Which of the films with (001) faces that contain antimony has the wanted surface energy

Which of 12 films with (001) faces that contain antimony has a surface energy of 0.18 J/m², within 0.03 J/m²? The surface energy is calculated for one candidate at a time, with PBE in VASP.

Below is the mean nearest-neighbour distance of each candidate, taken from earlier calculations.

| candidate | crystal structure | film | mean nearest-neighbour distance (Å) |
|---|---|---|---|
| NiSb2(001) | Pnnm | 7.8 Å | 2.49 |
| NaSb(001) | P2_1/c | 11.2 Å | 3.06 |
| Ni3Sn2Sb2(001) | C2/m | 15.6 Å | 2.59 |
| ScSb(001) | rock salt | 8.8 Å | 2.89 |
| PdBiSb(001) | P-1 | 19.0 Å | 2.79 |
| KSbS2(001) | C2/c | 5.9 Å | 2.62 |
| PdSbTe(001) | P2_13 | 13.3 Å | 2.70 |
| Ru2Sb2TeS(001) | P2_1 | 6.0 Å | 2.43 |
| CoSb2(001) | P2_1/c | 11.7 Å | 2.50 |
| NiSbS(001) | P2_13 | 8.9 Å | 2.37 |
| Ga2Ni3Sb2(001) | C2/m | 15.4 Å | 2.43 |
| ZnSb(001) | Pbca | 12.3 Å | 2.64 |

A rule from earlier results applies to films with (001) faces that contain antimony. Those with a larger mean nearest-neighbour distance mostly have a lower surface energy. So the mean nearest-neighbour distance guides the choice. We start with NiSbS(001). The result is 0.43 J/m². Above target, so the search turns to a larger mean nearest-neighbour distance. CoSb2(001) has 2.50 Å and gives 0.79 J/m². For CoSb2(001), the value went the wrong way. So mean nearest-neighbour distance alone does not decide the result. We continue. Since the value is above the target, the next candidate has a larger mean nearest-neighbour distance: ScSb(001) at 2.89 Å, giving 0.54 J/m². Too high. We move to a larger mean nearest-neighbour distance and pick NaSb(001) (3.06 Å). The result is 0.18 J/m². This is within the tolerance. It is the crystal we were looking for.